**Finding the biaxial strain in the (0001) plane that gives LaGaO3 (R-3c) a chosen minimum direct gap**

Calculations with HSE06 in VASP are used to answer one question: at which biaxial strain in the (0001) plane does LaGaO3 (R-3c) reach a minimum direct gap of 5.02 eV, within 0.05 eV? These results rest on structures relaxed with r2SCAN, which is another method than the one used here. Only a fixed set of settings can be run: 0, +1.2, +2.4 and +3.6 %.

The search begins at 0 %, and this run gives 5.63 eV. The first setting tried was the outermost one available. The value it produced was too high. Only one direction is left open. The next run uses +2.4 % and returns 5.01 eV.

This is within the tolerance of the target, so the search ends after two runs. For exactly 5.02 eV, interpolation between the runs suggests a setting of about +2.36 %.